**Selecting from crystals that contain magnesium on the basis of minimum direct gap**

This study searches 11 crystals that contain magnesium for a minimum direct gap of 1.658 eV within 0.060 eV. Each candidate is evaluated in turn with LDA as implemented in CP2K.

The table below gives the volume per atom of each candidate, taken from previous calculations.

```
candidate         volume per atom (Å³)
MgSe2 (Pa-3)                     21.90
CaMg2Sb2 (P-3m1)                 27.18
MgCd2S3 (P3m1)                   23.75
Mg3Cd2O5 (Immm)                  10.74
MgZnO2 (Pmmn)                     9.39
MgCdI2Br2 (Pmm2)                 33.94
MgZn3Te4 (P3m1)                  28.66
Mg3NF3 (Pm-3m)                   10.54
MgAs2O6 (C2/m)                   11.93
MgAg2GeSe4 (I-4)                 24.65
Mg2NCl (R-3m)                    13.70
```

In the case of crystals that contain magnesium, earlier work shows that a larger volume per atom is largely associated with a smaller minimum direct gap, and the search is steered accordingly.

We begin with CaMg2Sb2, for which the minimum direct gap is 1.345 eV.

With the value too low, a smaller volume per atom is sought, and MgCd2S3 (23.75 Å³) is selected. It returns 1.335 eV.

For MgCd2S3, the value departed from the target rather than approaching it, which shows that the volume per atom is not the sole factor. Further candidates are considered. Since the result lies below the target, the next candidate should have a smaller volume per atom. The choice is MgSe2 (21.90 Å³), giving 1.675 eV.

The target is reproduced within the tolerance, and this crystal is accordingly selected.